I searched 15 crystals that contain scandium for a band gap of 2.07 eV within 0.20 eV. The band gap of each candidate was computed individually with HSE06 in the unnamed plane-wave code.

Earlier calculations provide the following values of the volume per atom for the candidates.

```
candidate	structure	volume per atom (Å³)
CuScO2	R-3m	12.8
Y7ScO12	Pm	12.6
Sc2GeSnO7	Cm	13.4
ScTaPb2O6	Fm-3m	13.4
Sc3Ga4InO12	C2/m	11.1
Sc2Se3	C2/m	24.3
LaSc3InN5	Imm2	13.1
Sc2InN3	C2/c	11.7
Sc3Sb2S	P-3m1	22.4
MgScAu2	Heusler	18.5
Ba2ScTaO6	Fm-3m	13.9
MgScZn2	Heusler	17.9
ScIn2Cu3O6	C2/m	13.4
LuScNb2O8	I-4m2	13.5
ScIn3N4	P-43m	15.2
```

In earlier results for crystals that contain scandium, those with a larger volume per atom mostly had a smaller band gap. I relied on this when choosing the next candidate.

I began with ScTaPb2O6, which gave 3.65 eV.

As the result was above the target, the next candidate needed a larger volume per atom. ScIn3N4, with 15.2 Å³, gave 2.09 eV.

That places the crystal within the tolerance, and the search among the candidates ended there.